Screening of crystals of the Cu3Au type for a given density

Candidates are taken from 12 crystals of the Cu3Au type and calculated one by one with the unnamed code at the r2SCAN level, until one has a density within 0.7 g/cm³ of 17.5 g/cm³. Known values of mean atomic mass for all candidates:

| candidate | mean atomic mass (u) |
|---|---|
| Ru3Mo | 99.8 |
| CrPt3 | 159.3 |
| HfAl3 | 64.9 |
| ZrAl3 | 43.0 |
| TiAl3 | 32.2 |
| PtIr3 | 192.9 |
| Au3Pt | 196.5 |
| TaIr3 | 189.4 |
| RuW3 | 163.1 |
| LaPb3 | 190.1 |
| Cu3Ge | 65.8 |
| Zn3Au | 98.3 |

In earlier results for crystals of the Cu3Au type, mean atomic mass and density mostly rise together: a higher mean atomic mass means a higher density. This informs which candidate is tried.

HfAl3 is calculated first. Result: 6.4 g/cm³.

Since the value is below the target, RuW3 is chosen for its higher mean atomic mass (163.1 u). Result: 17.5 g/cm³.

This crystal is the one that was looked for.